This section finds the biaxial strain in the (010) plane at which the band gap of HfCd4SnO8 (P2/m) comes to 0.90 eV, within 0.01 eV, using calculations with PBE in GPAW. Calculations are available only at -1, -0.5, 0, +0.5 and +1 %.

The first run, at 0 %, gives 0.87 eV. This is below the target. One run does not show which way to go, so a second run is made at +1 %. It gives 0.79 eV. A straight line through the last two runs reaches the target at about -0.38 %. The nearest available setting is -0.5 %, which gives 0.91 eV. This meets the target of 0.90 eV within the tolerance, which ends the search.